For GaB3PN3 (Pmm2), I searched for the pressure that gives a lattice parameter a of 2.7920 Å, within 0.0020 Å. The runs used rev-vdW-DF2 in VASP. The runs are limited to 0, 2, 4 and 8 GPa.

At 2 GPa, the first result is 2.8062 Å.

The current value is too high. The relevant fact here is that pressure usually shortens the lattice parameters. Following it, the next setting is 8 GPa. That run gives 2.7877 Å.

The results at 2 GPa and 8 GPa bracket the target. The next run was at 4 GPa, in between, and gives 2.7997 Å.

I ran out of settings to try. The target of 2.7920 Å is bracketed by 4 GPa and 8 GPa, which sit next to each other. Neither result is close enough. The best available is 8 GPa, at 2.7877 Å. Drawing a straight line between the two results, the target would fall at about 6.6 GPa.